Solution: choosing among crystals that contain chlorine by maximum zone-centre phonon frequency without LO shift

Problem: which of 14 crystals that contain chlorine has a maximum zone-centre phonon frequency without LO shift of 227.8 cm⁻¹, to within 8.0 cm⁻¹? We calculate the maximum zone-centre phonon frequency without LO shift with PBEsol in GPAW, one candidate at a time.

Earlier calculations give the mean nearest-neighbour distance of each candidate, as listed in the table below.

| candidate | structure | mean nearest-neighbour distance (Å) |
|---|---|---|
| CsRbTlBiCl6 | F-43m | 2.97 |
| CsTiTlCl6 | P3m1 | 2.55 |
| Rb2Ca2BrCl5 | Cmmm | 2.86 |
| CuCl | wurtzite | 2.28 |
| Na6Te2ClO8F | Fm-3m | 2.07 |
| Ca2AsCl | R-3m | 2.91 |
| Cd2PCl | P3m1 | 2.52 |
| TlCl | CsCl type | 3.25 |
| Cs2LiBiCl6 | P4/mmm | 2.81 |
| Ag2BrCl | P3m1 | 2.58 |
| Tl2BrCl | R-3m | 3.19 |
| CsCuICl | P4/mmm | 2.94 |
| Cs2BrCl | P4/mmm | 3.61 |
| KCl | rock salt | 3.11 |

Among crystals that contain chlorine, a larger mean nearest-neighbour distance has so far mostly gone with a lower maximum zone-centre phonon frequency without LO shift. This guides the choice of the next candidate. The first calculation, for Tl2BrCl, gives 127.6 cm⁻¹. As the value falls short of the target, the next candidate is chosen with a smaller mean nearest-neighbour distance. This is CsRbTlBiCl6 (2.97 Å), which yields 265.8 cm⁻¹. Drawing a straight line through the last two results, we expect the target at a mean nearest-neighbour distance of roughly 3.03 Å. We take KCl (3.11 Å) and obtain 140.8 cm⁻¹. The search ends here without a match. From the results so far and the rule we used to guide the search, the crystal we want should have a mean nearest-neighbour distance between 2.97 Å and 3.11 Å, but none of the untried candidates falls in that range. The closest result was that of CsRbTlBiCl6, at 265.8 cm⁻¹.